Here the question is which of 13 crystals that contain scandium reaches a minimum direct gap of 3.04 eV within 0.20 eV, answered by calculating one candidate at a time with r2SCAN+D3(BJ)-ATM in the unnamed plane-wave code. Listed below is the mean nearest-neighbour distance for each candidate, as known from earlier calculations.

| candidate | mean nearest-neighbour distance (Å) |
|---|---|
| ScInO3 (R3c) | 2.073 |
| Sc4InN5 (I4/m) | 2.203 |
| Y2ScInN4 (C2/m) | 2.329 |
| ScNbO4 (P-4m2) | 2.005 |
| LaScAl2O6 (P4/mmm) | 1.979 |
| RbScO2 (P6_3/mmc) | 2.241 |
| Sc3InN4 (P4/mmm) | 2.233 |
| Sc2SiGeO7 (Cm) | 1.744 |
| Sc2TaNbO8 (Cmmm) | 1.991 |
| CuScO2 (P6_3/mmc) | 1.891 |
| Sc7InN8 (C2/m) | 2.225 |
| ScAlN2 (R-3m) | 2.109 |
| ScTaO4 (P2/c) | 1.949 |

The choice of candidates was guided by earlier results for crystals that contain scandium, in which those with a larger mean nearest-neighbour distance mostly show a smaller minimum direct gap.

1. The search opens with ScTaO4, whose minimum direct gap comes out at 4.70 eV.
2. The value lies above the target. The search therefore moves to Sc4InN5, whose mean nearest-neighbour distance of 2.203 Å is larger, and obtains 1.83 eV.
3. From a straight line through the two most recent results, the target corresponds to a mean nearest-neighbour distance of roughly 2.096 Å. The nearest remaining candidate, ScAlN2 (2.109 Å), gives 3.03 eV.

This matches 3.04 eV within the tolerance, and the search ends with this crystal.